**A screen of crystals that contain bismuth by volume per atom**

Which of 11 crystals that contain bismuth has a volume per atom of 20.690 Å³, within 0.800 Å³? This is answered by calculating the volume per atom of one candidate at a time, with PBEsol in SIESTA 5.4.2.

Below, the candidates are listed with their mean atomic mass, which did not need to be calculated for the search.

| candidate | structure | mean atomic mass (u) |
|---|---|---|
| TaNbBi2 | C2 | 173.0 |
| GaBiO3 | P6_3/mmc | 65.3 |
| Li2BiSbS4 | Pmma | 59.1 |
| Al2BiP | P3m1 | 73.5 |
| GaInBiSb | R3m | 128.8 |
| KNaNbBiO6 | Pmmm | 46.0 |
| Ga2InBi2P | P3m1 | 117.2 |
| NaBi2 | cubic Laves | 147.0 |
| GaBi | rock salt | 139.4 |
| LiIn2Bi | Heusler | 111.4 |
| LaAl2BiO6 | R32 | 49.8 |

For crystals that contain bismuth, the mean atomic mass and the volume per atom have mostly risen together in earlier results. Those with a higher mean atomic mass tend to have a larger volume per atom, and this guides the choice.

The first candidate is GaBi, and its volume per atom comes out as 25.997 Å³. To bring the result down, the search picks a crystal with a lower mean atomic mass: LiIn2Bi (111.4 u). It gives 26.553 Å³. The result for LiIn2Bi moved away from the target, against the rule of thumb. So the mean atomic mass is not all that counts, and the search continues. To bring the result down, the search picks a crystal with a lower mean atomic mass: Al2BiP (73.5 u). It gives 26.129 Å³. The last result is too high, so a crystal with a lower mean atomic mass is next: KNaNbBiO6, whose mean atomic mass is 46.0 u. It gives 13.774 Å³. Drawing a straight line through the last two points gives a mean atomic mass of roughly 61.4 u for the target, and the nearest remaining candidate, Li2BiSbS4 (59.1 u), yields 20.758 Å³. The search stops here, since this crystal is the one that was looked for.